## Progress report: thickness of a film with (0001) faces and the mean nearest-neighbour distance of Na3Bi (P6_3/mmc)

My target is a mean nearest-neighbour distance of 3.1498 Å for Na3Bi (P6_3/mmc), with a tolerance of 0.0030 Å. I vary the thickness of a film with (0001) faces and calculate each setting with PET-OMAD-S in UPET 0.3.1. I can only run calculations at the following settings: 4.8, 9.6, 14.4 and 19.3 Å.

My first calculation was at 4.8 Å. The result is 3.1013 Å.

First run: extreme setting, value too low. Remaining settings lie on one side. Run at 14.4 Å gives 3.1555 Å.

With the target bracketed by 4.8 Å and 14.4 Å, I chose 9.6 Å between them. The result is 3.1477 Å.

Since this is within the tolerance, no further runs were needed.